## Which of the crystals that contain selenium has the band gap we are after

Here is the search for a band gap of 0.4 eV, within 0.1 eV, among 12 crystals that contain selenium. Each candidate was calculated in turn with PBE in ABINIT.

Earlier calculations already give the formation energy of every candidate, listed below.

```
candidate    structure  formation energy (eV/atom)
Mg3Cd3Se2S4       P3m1                     -0.9873
Zn6TeSe2S3        P3m1                     -0.6839
MgGeSeS            R3m                     -0.7319
MgZn5Cd2Se8       P3m1                     -0.7349
HgPb3Se4          R-3m                     -0.4333
K2SeBr6          Fm-3m                     -0.9970
Mg6Se5S           P3m1                     -1.2824
Zn2Cd2Te3Se       Fmm2                     -0.4942
Mg2Cd6Se5S3         Cm                     -0.7991
AlGa2InSe6          Cm                     -0.5490
ZnCdHgSe3         P3m1                     -0.4887
ZnHgSe2           P3m1                     -0.4219
```

Earlier results for crystals that contain selenium show that those with a higher formation energy mostly have a smaller band gap, so I used that to guide the choice.

1. First up was Mg6Se5S, with a result of 2.6 eV.
2. Too high, so I picked AlGa2InSe6, whose formation energy of -0.5490 eV/atom is higher. Its result was 0.5 eV.

That puts it within the tolerance, so I stopped the search with this crystal.